**How the biaxial strain in the (0001) plane controls the mean nearest-neighbour distance of VMo3N4 (P-3m1)**

We want to know the biaxial strain in the (0001) plane for which the mean nearest-neighbour distance of VMo3N4 (P-3m1) comes to 2.142 Å within 0.001 Å. Calculations with r2SCAN, carried out in VASP, will tell us. Only -1, 0, +1 and +2 % are available as settings for the runs, and any answer must be chosen from among them.

As a starting point we take 0 %, and the result is 2.135 Å. Since the value is too low and stretching a crystal usually moves its atoms apart, there is no need to test settings on the other side. The next run, at +1 %, produces 2.142 Å. The result is within the accepted tolerance, so we can stop.